Picking a crystal by its volume per atom among crystals that contain vanadium

Take 9 crystals that contain vanadium. We're looking for a volume per atom of 37.8 Å³, to within 0.2 Å³. We compute one candidate at a time, with PBE in VASP. What we know going in is the mean atomic mass of every candidate:

| candidate | mean atomic mass (u) |
|---|---|
| Ca2VSbO6 (P2_1/c) | 34.89 |
| V10CdFe2Sn3 (Pmmm) | 68.10 |
| HoV2Fe10 (Immm) | 63.48 |
| Nb2V3C5 (I4/mmm) | 39.87 |
| V6FeGe (Pm-3) | 54.27 |
| NbVSi4 (P2) | 42.70 |
| HfV3C4 (C2/m) | 47.42 |
| NbVP2 (Imm2) | 51.45 |
| TaVSe5 (I4mm) | 89.54 |

In crystals that contain vanadium, earlier results link the two. A higher mean atomic mass mostly means a larger volume per atom. We let that steer the choice.

First candidate: NbVSi4. Result: 13.9 Å³.

That's below the target. We go for a higher mean atomic mass: V10CdFe2Sn3, with 68.10 u. Result: 14.9 Å³.

The value is too low, so we move to a higher mean atomic mass. We take TaVSe5 (89.54 u) and get 37.8 Å³.

Good. This is the crystal we wanted.